To find the share of Co replaced by Pt that brings the mean nearest-neighbour distance of Co5Ru2Si2Ge2 (P3m1) to 2.484 Å (within 0.005 Å), I ran a series of PBEsol calculations in GPAW 26.7.0. I can only run the calculations at 0, 20, 60, 80 and 100 %, so the answer has to come from one of those settings.

First I tried 0 %. That gives 2.313 Å. A run at one limit of the range gave a value that is too low. The search can only move inward from there. Next comes 20 %, with a result of 2.379 Å. The straight line through the last two results hits the target around 52 %. The closest setting is 60 %, and that gives 2.437 Å. A linear estimate from the last two runs gives roughly 92 %, so the next run was at 100 %, the closest I can do, with 2.485 Å. That is within the tolerance, so I stopped there.